## The thickness of a film with (110) faces at which GaP (zinc blende) reaches a target surface energy

The task: find the thickness of a film with (110) faces at which GaP (zinc blende) has a surface energy of 0.889 J/m², to within 0.001 J/m². We compute with PBEsol in VASP. The set of possible settings consists of 3.8, 7.7, 11.5 and 15.4 Å and nothing in between.

We start at 11.5 Å and obtain 0.886 J/m². The result lies below the target. To find the direction, we run at 7.7 Å, which yields 0.873 J/m². The last step went the wrong way, so we try 15.4 Å, on the other side. It gives 0.889 J/m². This matches the target 0.889 J/m² within the tolerance, so no further run is needed. The search uses three runs.